## A target formation energy among crystals of three elements

Using the unnamed code and r2SCAN, the formation energy of 12 crystals of three elements is calculated one candidate at a time until a value of -0.74 eV/atom within 0.08 eV/atom is found. The mean nearest-neighbour distance of each candidate is known from earlier calculations and is listed below.

```
candidate,mean nearest-neighbour distance (Å)
K3As5O9 (P31m),1.905
AlCu2Sn3 (Fmm2),2.756
TiCoF6 (Fm-3m),1.889
YBiO4 (C2/c),2.090
HfTiB2 (Pmn2_1),2.133
HfGeSe4 (I4_1/a),2.479
HfMo2C3 (P-3m1),2.206
ZrTiSi2 (Pmmm),2.713
Na2MnN2 (P-3m1),2.137
ScBiO4 (I-4),1.967
Ta2Nb3P5 (R-3m),2.518
LiLaSi3 (I4mm),2.630
```

The choice is guided by earlier results for crystals of three elements, in which a larger mean nearest-neighbour distance mostly came with a higher formation energy.

The formation energy of AlCu2Sn3, taken first, comes out as 0.14 eV/atom. As the last value lies above the target, HfGeSe4, with a smaller mean nearest-neighbour distance of 2.479 Å, follows. It yields -0.70 eV/atom. This result is close enough to -0.74 eV/atom, and the crystal is taken as the one sought. In total, two runs were made.